For La2AlRuO6 (P4/mmm), the density depends on pressure. The aim is a value of 7.45 g/cm³, within 0.02 g/cm³. The calculations are done with PET-OMat-S in UPET. The settings at which a calculation may be performed are restricted to 0, 3, 6, 9 and 12 GPa.

The first run is at 0 GPa. It gives 7.04 g/cm³. So far the result was too low. It is known that pressure raises the density. That pointed to 3 GPa as the next setting. The run gave 7.16 g/cm³. A straight line through the last two runs reaches the target at about 10.2 GPa. The nearest available setting is 9 GPa. It gives 7.36 g/cm³. The last two runs give a straight line. That line hits the target at roughly 11.7 GPa. So the next run is at 12 GPa. It yields 7.46 g/cm³. This result is within the tolerance. In total the search used four runs.